The question was at which biaxial strain in the (001) plane SiGe (Pmm2) would have a band gap of 0.415 eV, to within 0.010 eV. Calculations with PBE+SOC in GPAW were used to answer it. For the geometry, structures that had previously been relaxed with PBE were used. For this question, the available settings were 0, +0.8, +1.6 and +2.4 %, and each run used one of these values.

A first run was made at 0 %. It gave 0.503 eV. With the first result too high at the outermost setting, only one direction was left to search. I then ran +0.8 %, and it gave 0.412 eV. This met the target of 0.415 eV within the tolerance, so the search was complete. By interpolating between the runs, I estimated that exactly 0.415 eV would be reached at about +0.774 %.